Our question concerns LaTaSe4 (Cmc2_1): which pressure yields a lattice parameter b of 17.8811 Å within 0.0200 Å? We proceed by running PBE calculations in CP2K. Since calculations could be done at 0, 0.5, 1 and 1.5 GPa only, the question must be answered among these values.

We begin at 0.5 GPa and obtain 17.7414 Å.

At present the result is too low. We know that pressure usually shortens the lattice parameters, and this points towards 0 GPa. That setting gives 17.8762 Å. This is within the tolerance, so the search ends here.